The aim is to find, among 13 films with (11-20) faces, a crystal with a surface energy of 0.936 J/m², allowing 0.070 J/m². Calculations with SevenNet-0 in SevenNet 0.13.0 are done for one candidate after another. For each candidate, the table below lists the mean nearest-neighbour distance obtained in earlier calculations.

| candidate | crystal structure | film | mean nearest-neighbour distance (Å) |
|---|---|---|---|
| TiMoC2(11-20) | R-3m | 4.5 Å | 2.1252 |
| Cs2IF(11-20) | R-3m | 4.8 Å | 3.0731 |
| LuYO3(11-20) | P3m1 | 7.2 Å | 2.1450 |
| MgZnCd3Te5(11-20) | R3m | 4.5 Å | 2.7243 |
| Li3ZnSn(11-20) | R3m | 6.8 Å | 2.7195 |
| MnCoSn(11-20) | P6_3/mmc | 8.6 Å | 2.5260 |
| Zr3Hf(11-20) | P-6m2 | 9.5 Å | 2.9465 |
| AlGa3AsP3(11-20) | R3m | 7.8 Å | 2.3558 |
| HfMoN2(11-20) | P-6m2 | 5.4 Å | 2.0478 |
| Y2Te2O(11-20) | P-6m2 | 6.0 Å | 2.5993 |
| LiTaO3(11-20) | R3c | 5.2 Å | 1.8816 |
| ZrHfNbN3(11-20) | P3m1 | 6.3 Å | 2.1122 |
| AlBN2(11-20) | R3m | 4.3 Å | 1.5692 |

Earlier results for films with (11-20) faces show that those with a larger mean nearest-neighbour distance mostly have a lower surface energy. This trend guides the choice among the candidates.

1. The search starts with Cs2IF(11-20), whose surface energy is found to be 0.049 J/m².
2. Since the value is too low, we move to a crystal with a smaller mean nearest-neighbour distance, namely Y2Te2O(11-20) at 2.5993 Å. Its result is 0.458 J/m².
3. A straight line through the last two results puts the target at a mean nearest-neighbour distance of about 2.0456 Å. Among the remaining candidates, HfMoN2(11-20) comes nearest, at 2.0478 Å, and it gives 0.631 J/m².
4. That falls short of the target, which points to a smaller mean nearest-neighbour distance. The next candidate is LiTaO3(11-20) (1.8816 Å), and it yields 0.941 J/m².

That crystal meets the target within the tolerance, so the search concludes here, having taken four runs.